Target: a maximum zone-centre phonon frequency without LO shift of 136.8 cm⁻¹, within 10.0 cm⁻¹. Candidates: 11 crystals that contain copper. Method: SevenNet-0 in SevenNet 0.13.0, one candidate per run. Values of volume per atom for each candidate, from earlier calculations, are listed below.

| candidate | structure | volume per atom (Å³) |
|---|---|---|
| KInCu2O4 | Amm2 | 13.54 |
| Cu3Ag3Au2Sn4 | P2/m | 19.27 |
| Co5Cu | P-6m2 | 11.00 |
| Cu5AuBr6 | P3m1 | 24.10 |
| AlCu6Sn | Pmm2 | 13.43 |
| SrCuOF | P4/nmm | 14.14 |
| Al2CoCu | Pmc2_1 | 12.67 |
| CuRu | P4/mmm | 13.19 |
| KInCu | half-Heusler | 29.68 |
| LiCuAgS2 | I-4m2 | 16.51 |
| MgCu2 | cubic Laves | 14.44 |

In earlier results for crystals that contain copper, volume per atom and maximum zone-centre phonon frequency without LO shift mostly change in opposite directions. Candidates are chosen accordingly. The search starts with Co5Cu, which gives 295.2 cm⁻¹. Since the value is above the target, LiCuAgS2 is chosen next for its larger volume per atom of 16.51 Å³. It yields 462.6 cm⁻¹. With LiCuAgS2 the deviation increased, against the expected trend. The volume per atom alone does not account for the result, so further runs follow. Since the value is above the target, KInCu is chosen next for its larger volume per atom of 29.68 Å³. It yields 137.1 cm⁻¹. With this result the target of 136.8 cm⁻¹ is met. This is the crystal sought.